Runs with SevenNet-l3i5 in SevenNet determine the pressure at which Ti3Co3Si2Ge (P-62m) has a mean nearest-neighbour distance of 2.3841 Å, within 0.0020 Å. Only the settings 0, 3, 6 and 12 GPa are available for this search.

The search begins at 0 GPa, which yields 2.4107 Å.

The current value is too high. It is known that pressure usually brings the atoms closer together. This points the search to 6 GPa, and the run there gives 2.3849 Å. This lies within the tolerance, so the search stops here.